**Matching a required minimum direct gap within crystals of three elements**

We search 15 crystals of three elements for one with a minimum direct gap of 0.81 eV to within 0.20 eV, computing each candidate in turn with HSE06 in VASP 6.6.1. The crystal structures were relaxed beforehand with PBEsol. For all candidates, the mean atomic mass is available beforehand:

| candidate | mean atomic mass (u) |
|---|---|
| MgIn2Te4 (I-4) | 109.19 |
| Sr4As2O (I4/mmm) | 73.76 |
| BaMg2O3 (Immm) | 38.99 |
| BaTiO3 (P6_3/mmc) | 46.64 |
| La5YO9 (R3) | 61.83 |
| CdP2O6 (P-31m) | 30.04 |
| GaIn7N8 (P3m1) | 61.59 |
| Sc3BiO6 (R3) | 43.98 |
| AlInTe2 (Pnma) | 99.25 |
| ScGaO3 (R3c) | 32.54 |
| Al2CO (P-6m2) | 20.49 |
| MgHg2Te3 (I-4m2) | 134.71 |
| Li8TiO6 (R-3) | 13.29 |
| ZrHf3O8 (P-42m) | 62.89 |
| KTaO3 (cubic perovskite) | 53.61 |

Guided by earlier results for crystals of three elements, in which the minimum direct gap is mostly smaller where the mean atomic mass is higher, the search proceeds accordingly. First, La5YO9 is calculated, yielding 5.51 eV. Too high: the next candidate needs a higher mean atomic mass. MgHg2Te3, at 134.71 u, yields 0.89 eV. The search concludes with this crystal, which matches the target.